Find the biaxial strain in the (100) plane for which the density of SiGe (Pmma) is 3.780 g/cm³, to within 0.010 g/cm³. The density comes from WC calculations in SIESTA. The available settings are -1.2, 0, +1.2 and +2.4 %. There are no runs at any other setting.

Starting point: −1.2 %, which gives 3.927 g/cm³. The value so far is too high. Since stretching a crystal usually lowers its density, the next setting to try is 0 %, on the side that this points to. It gives 3.856 g/cm³.

On a straight line through the last two results, the target sits at about +1.3 %. At +1.2 %, the nearest setting, we get 3.784 g/cm³. This lies within the tolerance of the target, and the search is done.